## Biaxial strain in the (001) plane required for a given band gap of Li6HS2I (C2)

At what biaxial strain in the (001) plane does Li6HS2I (C2) have a band gap of 2.922 eV, within 0.005 eV? Calculations with PBEsol in VASP answer this. Runs exist for -3, -1.5, 0, +1.5 and +3 % only.

At 0 %, the starting point, the result is 2.948 eV.

Too high, and with only one point the trend is unknown. A run at +3 % gives 3.022 eV.

The last two runs, joined by a straight line, point to roughly -1.1 %. -1.5 % is the closest setting available and yields 2.921 eV.

The search is complete after three runs, since the result lies within the tolerance.